The question here is which of the 8 crystals of space group Imm2 that contain nitrogen comes to a formation energy of -0.796 eV/atom, to within 0.060 eV/atom. Calculations are done one candidate at a time, with r2SCAN+D3(BJ) in VASP 6.6.1. The candidates and their volumes per atom, as obtained in earlier calculations, are as follows:

| candidate | volume per atom (Å³) |
|---|---|
| GaB3As2N2 | 15.505 |
| InB3N4 | 11.357 |
| AlB7N8 | 9.651 |
| AgS2N | 17.717 |
| ScB3N4 | 10.527 |
| GaB7N8 | 9.729 |
| AgSe2N | 19.970 |
| ScB7N8 | 9.684 |

Earlier work on crystals of space group Imm2 that contain nitrogen suggests that their volumes per atom and formation energies mostly rise together, a larger volume per atom going with a higher formation energy. That guided the selection here. Starting with AgSe2N, the calculated formation energy is 0.544 eV/atom. As the result exceeds the target, the next candidate has a smaller volume per atom. InB3N4 (11.357 Å³) yields -0.205 eV/atom. With the result too high, the next choice is ScB7N8, which has a smaller volume per atom (9.684 Å³). The calculation gives -0.820 eV/atom. This crystal is therefore the one sought, and the search ends here.